**Which biaxial strain in the (0001) plane gives CdPSe3 (R-3) the wanted minimum direct gap**

This section looks for the biaxial strain in the (0001) plane at which the minimum direct gap of CdPSe3 (R-3) is 2.51 eV, within 0.02 eV. All runs use HSE06@PBE in GPAW. Relaxation of the structures had been done with r2SCAN+D3(BJ) in advance. The accessible settings are limited to -2, -1, 0, +1 and +2 %, and no intermediate values can be run.

A first run at 0 % yields 2.34 eV. This is too low, and one run does not show which way to go, so a second run is made at -1 %. It gives 2.43 eV. A straight line through the last two runs reaches the target at about -1.9 %. The nearest available setting is -2 %, which gives 2.51 eV. The search is complete, since this value is within the tolerance.